# Searching crystals of space group I4/mmm for a crystal with a chosen maximum zone-centre phonon frequency without LO shift

Which of 11 crystals of space group I4/mmm has a maximum zone-centre phonon frequency without LO shift of 1480 cm⁻¹, within 30 cm⁻¹? To find out, the maximum zone-centre phonon frequency without LO shift is calculated with PBE in SIESTA, one candidate at a time.

Earlier calculations already provide the mean nearest-neighbour distance of each candidate, listed in the table below.

```
candidate,mean nearest-neighbour distance (Å)
TaAl2Ni,2.6816
Zr2Cd,3.0817
CaO2,1.8367
TaAl3,2.7307
Zr4As4C,2.5339
NbAl3,2.7271
Sc2SO2,2.2713
BaO2,1.9200
Hf2Au,2.9771
SrO2,1.8936
SrN2,1.6969
```

The choice is guided by a trend seen in earlier results for crystals of space group I4/mmm: those with a larger mean nearest-neighbour distance mostly have a lower maximum zone-centre phonon frequency without LO shift.

First in line is Sc2SO2, with a calculated maximum zone-centre phonon frequency without LO shift of 610 cm⁻¹. That is too low, so the next candidate should have a smaller mean nearest-neighbour distance: SrN2, with 1.6969 Å. It gives 1480 cm⁻¹. This result is close enough to the target of 1480 cm⁻¹, which makes this crystal the one sought.